The question here is which of 8 crystals that contain sulfur has a band gap of 4.117 eV, within 0.100 eV. We calculate the band gap for one candidate at a time with PBE0 in VASP. The structures used here come from an earlier relaxation with PBEsol.

The table below gives the mean atomic mass of each candidate, which is known beforehand.

| candidate | structure | mean atomic mass (u) |
|---|---|---|
| CsKS | P4/nmm | 68 |
| MgHg3Se2S2 | R3m | 106 |
| CdPbSeS | R3m | 108 |
| BePbSeS | R3m | 82 |
| Cd4TeSeS2 | P3m1 | 90 |
| MgS | zinc blende | 28 |
| CsNaS | P4/nmm | 63 |
| CsLiS | P4/nmm | 57 |

For crystals that contain sulfur, earlier results suggest that the mean atomic mass and the band gap tend to move in opposite directions: a higher mean atomic mass mostly means a smaller band gap. That guides which candidate to try.

The first candidate, MgS, gives 5.244 eV. Too high, so the next candidate should have a higher mean atomic mass. We take CsLiS (57 u) and get 4.253 eV. A linear estimate from the last two results points to a mean atomic mass of roughly 61 u. The closest remaining candidate is CsNaS, at 63 u, which gives 4.358 eV. The result for CsNaS went the wrong way, so the mean atomic mass alone does not decide it. We continue with the search. To bring the value down, we choose a crystal with a higher mean atomic mass, namely CsKS (68 u). The result is 4.158 eV. So this crystal matches within the tolerance, and the search stops here.